The search determines the biaxial strain in the (001) plane at which the volume per atom of KNiF3 (cubic perovskite) reaches 13.34 Å³ to within 0.02 Å³, using MACE-MPA-0 calculations in MACE. The computed data cover only the settings -0.75, 0, +0.75 and +1.5 %.

At 0 % the result is 13.48 Å³.

The result is too high, and because stretching a crystal usually gives it more volume, the correction points toward −0.75 %. The run there gives 13.35 Å³.

As this lies within the tolerance, no further runs are needed. The search took two runs.